The aim was to find, among 13 crystals of the Cu3Au type, one whose minimum optical phonon frequency is 199 cm⁻¹ to within 5 cm⁻¹, calculating candidates one after another with r2SCAN in VASP 6.6.1. The table gives the known mean atomic mass of every candidate.

```
candidate,mean atomic mass (u)
YSn3,111.26
AuRh3,126.43
AuPt3,195.55
TaHg3,195.68
Pd3Sn,109.49
TaAg3,126.14
TaCo3,89.44
LaIn3,120.84
MgIn3,92.19
Al3Co,34.97
GaFe3,59.31
CaIn3,96.13
FeCo3,58.16
```

In earlier results for crystals of the Cu3Au type, the minimum optical phonon frequency was mostly lower where the mean atomic mass was higher. The search uses this as a guide.

For TaCo3, the first candidate, the minimum optical phonon frequency is 176 cm⁻¹. The value is below the target, and the next candidate therefore has a lower mean atomic mass. For FeCo3, with 58.16 u, the result is 201 cm⁻¹. This is within the tolerance, so the crystal sought has been found after two runs.